**Melting point of Al (fcc) as a function of pressure**

The task is to find the pressure at which the melting point of Al (fcc) reaches 1463.12 K, within 20.00 K. r2SCAN calculations in VASP provide the answer. Melting was simulated with a machine-learned potential, and the result corrected to r2SCAN. The available runs cover 0, 1.5, 3, 4.5 and 6 GPa and no settings in between.

The first run, at 0 GPa, gives 1087.27 K. The first run takes the outermost setting and undershoots the target. With settings available on one side only, 1.5 GPa comes next and produces 1177.82 K. The linear estimate from the last two runs puts the target near 6.2 GPa. We run the closest setting, 6 GPa, and get 1470.97 K. The target is met at 6 GPa, where the value is 1470.97 K. The search uses three runs.